At which share of Ni replaced by Pt does the volume per atom of CoNi3 (Cu3Au type) come to 14.1 Å³, within 0.2 Å³? PBEsol calculations in the unnamed plane-wave code were used to find out. Only the settings 0, 16.7, 66.7, 83.3 and 100 % were available for runs.

A first calculation at 83.3 % returned 13.5 Å³. The first value was below the target. A probe at 66.7 % was made next and yielded 12.9 Å³.

A straight-line estimate through the last two results gave roughly 100 %. Rounded to the nearest available setting, 100 %, this yielded 14.1 Å³. The tolerance was met, and the search ended here.

A complete log of the runs, in order of execution, follows.

| share replaced (%) | volume per atom (Å³) |
|---|---|
| 83.3 | 13.5 |
| 66.7 | 12.9 |
| 100 | 14.1 |